This report follows a search among 9 crystals with the cubic perovskite structure. The target is a bulk modulus of 172.8 GPa within 5.0 GPa, and we calculate each candidate with PET-MAD-S 1.6 in UPET 0.3.1.

The table shows the mean nearest-neighbour distance of every candidate, taken from earlier calculations.

| candidate | mean nearest-neighbour distance (Å) |
|---|---|
| BaTiO3 | 2.16 |
| SrHfO3 | 2.23 |
| CsSnF3 | 2.56 |
| GeSnO3 | 2.17 |
| SrZrO3 | 2.24 |
| LiCdF3 | 2.35 |
| SrTiO3 | 2.11 |
| RbMgF3 | 2.20 |
| NaMoO3 | 2.09 |

Earlier results for crystals with the cubic perovskite structure show that those with a larger mean nearest-neighbour distance mostly have a lower bulk modulus, and this guides the choice.

For RbMgF3, the first candidate, we get 71.8 GPa. To bring the value up, we take NaMoO3, a crystal with a smaller mean nearest-neighbour distance of 2.09 Å. The result is 180.8 GPa. A linear estimate from the last two results suggests a mean nearest-neighbour distance of roughly 2.10 Å. The closest remaining candidate is SrTiO3, with 2.11 Å, whose calculation yielded 175.6 GPa. This crystal meets the criterion, and the search closes.